# Matching a set maximum zone-centre phonon frequency without LO shift within a group of crystals of three elements

The search looks among 14 crystals of three elements for one with a maximum zone-centre phonon frequency without LO shift of 214.86 cm⁻¹, within 10.00 cm⁻¹. Each candidate is calculated in turn with PBE+D3(BJ) in GPAW 26.7.0. The bulk modulus of every candidate is known from earlier calculations. It is listed in the following table.

```
candidate  structure  bulk modulus (GPa)
In3SbP2         P3m1               55.15
NiICl            R3m               27.88
In2SeS        P6_3mc               29.48
Al2SeS          P3m1               32.49
GaInTe2        P-6m2               25.22
Be2PI           P3m1               42.16
MgHgI4         P-4m2               13.16
ReSeS         P6_3mc               56.58
Ga2SeS         P-6m2               33.31
TiSnS4         P-3m1               41.64
ZrPtSe4         P2/m               41.19
Ga4TeSe3        P3m1               30.60
CaCdBr4         C2/m               17.36
Mo4TeSe7          Pm               54.69
```

In crystals of three elements, the bulk modulus and the maximum zone-centre phonon frequency without LO shift mostly rise together, as earlier results show. Those with a higher bulk modulus thus tend to have a higher maximum zone-centre phonon frequency without LO shift. This guided the search. The first calculation, for ZrPtSe4, gives 240.97 cm⁻¹. The result is too high. The next crystal, Ga2SeS, has a lower bulk modulus of 33.31 GPa. It yields 349.51 cm⁻¹. For Ga2SeS, the value went the wrong way. So the bulk modulus alone does not decide the result. The search goes on. With the value above the target, CaCdBr4 is chosen for its lower bulk modulus of 17.36 GPa. Its result is 220.28 cm⁻¹. This crystal is the one sought. The search needed three runs in total.